### Search among crystals that contain nitrogen for a specified density of states near the Fermi level

Which of 10 crystals that contain nitrogen has a density of states near the Fermi level of 0.368 states/eV per atom, to within 0.020 states/eV per atom? Candidates are calculated one after another with PBE in VASP.

Previous calculations give the following values of the volume per atom for the candidates.

\begin{tabular}{lrr}
\hline
candidate & structure & volume per atom (Å³) \\
\hline
ZrTaN2 & P4/mmm & 11.404 \\
CrMoN & P4/nmm & 10.719 \\
AlIn2As2N & Cm & 22.187 \\
AlWMo2N4 & Cm & 12.530 \\
InN & WC type & 13.587 \\
Zr2NbN3 & P-3m1 & 11.655 \\
WN & rock salt & 10.346 \\
Li2InN & Cmcm & 13.629 \\
Ti3CrN4 & P-6m2 & 9.448 \\
HfTiMoN3 & Imm2 & 10.554 \\
\hline
\end{tabular}

Previous results for crystals that contain nitrogen suggest that the density of states near the Fermi level is mostly lower when the volume per atom is larger, and the candidates are chosen accordingly. The first candidate is AlIn2As2N, whose density of states near the Fermi level comes out as 0.029 states/eV per atom. This lies below the target. With its smaller volume per atom of 13.629 Å³, Li2InN is calculated next and gives 0.246 states/eV per atom. With the value too low, Zr2NbN3 is chosen next for its smaller volume per atom of 11.655 Å³. The calculation returns 0.370 states/eV per atom. This is close enough to the target of 0.368 states/eV per atom, and the search concludes with this crystal after three runs.